# Reaching a set minimum direct gap in Ga2CdTe4 (I-4) by varying the biaxial strain in the (001) plane

I looked for the biaxial strain in the (001) plane at which the minimum direct gap of Ga2CdTe4 (I-4) hits 1.649 eV (tolerance 0.007 eV), using r2SCAN+D3(BJ) in the unnamed plane-wave code. Runs are only available at 0, +1.2, +2.4 and +3.6 %.

A first run at 0 % gives 1.673 eV.

The value from the first run, at the edge of the available settings, is too high. That leaves one direction only, and +1.2 % gives 1.645 eV.

That meets the target of 1.649 eV within the tolerance, so no further runs are needed.